Which of these 11 crystals of space group I4/mmm that contain arsenic has a density of 5.43 g/cm³, within 0.09 g/cm³? I calculated the density one candidate at a time with PBE in VASP 6.6.1. For reference, the mean atomic mass of each candidate, known beforehand:

| candidate | mean atomic mass (u) |
|---|---|
| In4B2As | 79.4 |
| SbAs3 | 86.6 |
| As3F | 60.9 |
| SrPd2As2 | 90.1 |
| Al3As | 39.0 |
| AlB2As3 | 45.6 |
| CsAs2 | 94.3 |
| In3As | 104.8 |
| GaAs2 | 73.2 |
| Si2As2O | 44.4 |
| Ga3As | 71.0 |

Guide for the choice: in earlier results for crystals of space group I4/mmm that contain arsenic, those with a higher mean atomic mass mostly also have a higher density. I started with Al3As, which gives a density of 3.71 g/cm³. That's too low, so next is a crystal with a higher mean atomic mass: GaAs2, at 73.2 u. It gives 5.04 g/cm³. A straight line through the last two results puts the target at a mean atomic mass of about 83.2 u. Among the remaining candidates, SbAs3 comes nearest, at 86.6 u. It gives 6.56 g/cm³. The last two results, joined by a straight line, point to a mean atomic mass of about 76.6 u. Among the candidates left, In4B2As is nearest, with 79.4 u, and gives 5.42 g/cm³. So this crystal is the one, and no further candidates need checking.